There are 11 strontium-doped crystals that contain oxygen to choose from. The aim is a change in volume per atom of -1.7 %, within 0.2 %. Candidates are calculated one after the other with PBE in VASP.

The table below gives the distance to the site's neighbours of each candidate, taken from earlier calculations.

```
candidate,crystal structure,defect,mean distance to neighbours (Å)
ScGaIn2O6,R3,"Sr-doped, cell of 40 atoms",2.45
Na2AlInSi4O12,C2,"Sr-doped, cell of 40 atoms",2.51
LuY2ScO6,P3m1,"Sr-doped, cell of 40 atoms",2.55
Rb2Hf2O5,P4/mmm,"Sr-doped, cell of 36 atoms",3.18
LuTaO4,C2/c,"Sr-doped, cell of 24 atoms",2.51
BaO2,I4/mmm,"Sr-doped, cell of 24 atoms",2.72
YAl2BiO6,R32,"Sr-doped, cell of 40 atoms",2.43
LaLuY2O6,P3m1,"Sr-doped, cell of 30 atoms",2.45
LaYScAlO6,R3,"Sr-doped, cell of 40 atoms",2.45
BaCaTi2O6,Pmm2,"Sr-doped, cell of 40 atoms",2.62
BaWO4,I4_1/a,"Sr-doped, cell of 24 atoms",2.72
```

Among strontium-doped crystals that contain oxygen, a larger distance to the site's neighbours mostly goes with a smaller change in volume per atom. We use this to guide the search.

First, Sr-doped LuY2ScO6 is calculated. Its change in volume per atom is 2.0 %. Too high. We move to a larger distance to the site's neighbours and select Sr-doped BaO2, with 2.72 Å. There the value is -1.7 %. With this result the target is met. The search ends here.